Our goal is a minimum direct gap of 4.4 eV, within 0.1 eV, and the candidates are 8 crystals that contain gallium. Each is calculated separately with HSE06 using the unnamed code.

Each candidate's volume per atom is available from earlier calculations, and the table that follows sets these values side by side.

| candidate | structure | volume per atom (Å³) |
|---|---|---|
| GaCuS2 | R-3m | 19.441 |
| ScGaO3 | Pmn2_1 | 11.543 |
| Ga3AsN2 | Cmc2_1 | 14.374 |
| MgGaInTe4 | I-4 | 34.051 |
| ZnGaAsS | R3m | 21.574 |
| Ga3CuP2S2 | P-4m2 | 19.698 |
| GaInAu2S4 | I-4 | 22.721 |
| GaIn3N4 | P-43m | 14.351 |

Among crystals that contain gallium, a larger volume per atom has mostly gone together with a smaller minimum direct gap in earlier results, and the search uses this to decide which candidate to try.

1. Our first calculation is for GaInAu2S4, and it returns a minimum direct gap of 0.7 eV.
2. Because the last value is too low, the next candidate should have a smaller volume per atom. ScGaO3, at 11.543 Å³, is chosen and yields 4.8 eV.
3. The linear estimate based on the two most recent results is a volume per atom of about 12.634 Å³. GaIn3N4 comes closest among the remaining crystals, at 14.351 Å³, and gives 1.0 eV.

At this point the search comes to an end without finding the crystal it was after. Both the guiding rule and the earlier results indicate a volume per atom between 11.543 Å³ and 14.351 Å³, but among the candidates not yet tried there is none whose volume per atom lies between these bounds. The closest of the computed values was that of ScGaO3, namely 4.8 eV.